For ZrTi3O8 (C222), we are looking for the biaxial strain in the (010) plane that gives a volume per atom of 12.197 Å³ within 0.009 Å³. Each run is a PET-MAD-S 1.6+D3(BJ) calculation in UPET 0.3.1. We can carry out the calculations at 0, +0.8, +1.6 and +2.4 %, and at no other settings.

At 0 %, the starting point, the result is 12.014 Å³. So far the result is too low. Since stretching a crystal usually gives it more volume, we moved to +1.6 % next, and that gave 12.132 Å³. The linear estimate from the two most recent runs is about +2.48 %, so we went to the nearest available setting, +2.4 %. That gives 12.200 Å³. With that inside the tolerance, we can stop. The search used three runs altogether.